Which of 9 crystals that contain silicon comes to a minimum direct gap of 1.7 eV, within 0.2 eV? Calculations with r2SCAN in VASP 6.6.1, made one candidate at a time, answer this.

The formation energy of each candidate is known from earlier calculations and is listed in the following table.

```
candidate         formation energy (eV/atom)
Zr3SiO8 (Immm)                        -3.413
SiGeO4 (I-4)                          -2.398
Al2SiO5 (Cmcm)                        -3.151
GaSiP (R3m)                           -0.320
Si7Ge9 (Cm)                            0.012
Si3SnO8 (P1)                          -2.595
SiGe9 (R3m)                            0.009
Si2SnPbO8 (Cmmm)                      -1.996
SiGe (Pnnm)                            0.027
```

The choice was guided by earlier results for crystals that contain silicon, in which a higher formation energy mostly came with a smaller minimum direct gap.

A first calculation for Al2SiO5 gave 6.6 eV.

The value was too high. SiGe9 has a higher formation energy (0.009 eV/atom) and gave 0.5 eV.

A straight line through the last two results put the target at a formation energy of about -0.613 eV/atom. Of the remaining candidates, GaSiP came nearest (-0.320 eV/atom) and gave 1.6 eV.

Its value matches the target of 1.7 eV within the tolerance, so this is the crystal I was looking for.